For HfTi3Si4 (Pm), the biaxial strain in the (001) plane is varied until the calculated density equals 5.759 g/cm³ within 0.007 g/cm³. All runs use PBE in VASP. Calculations are available only at the settings -0.75, 0, +0.75 and +1.5 %.

The search begins at 0 %, where the result is 5.810 g/cm³. It is established that stretching a crystal usually lowers its density. Since the value so far is too high, the search moved to +0.75 %, where the calculation gave 5.761 g/cm³. That result is within the tolerance, and the search is complete after two runs.